Calculations with PBEsol in VASP are used to find the biaxial strain in the (100) plane at which the density of ZrTiSi2 (P2_1/m) matches 5.43 g/cm³, with a tolerance of 0.02 g/cm³. Runs were possible at -4.5, -3, -1.5 and 0 % only, and the discussion below is confined to these settings.

The search begins at 0 %, where the result is 5.07 g/cm³. At -3 %, the calculation gives 5.30 g/cm³. This setting was selected because the preceding value was too low and because stretching a crystal usually lowers its density.

The straight line defined by the last two results crosses the target at roughly -4.7 %. The run at -4.5 %, the nearest setting, gives 5.42 g/cm³. With this result, the target of 5.43 g/cm³ is met within the tolerance, and the search concludes after three runs.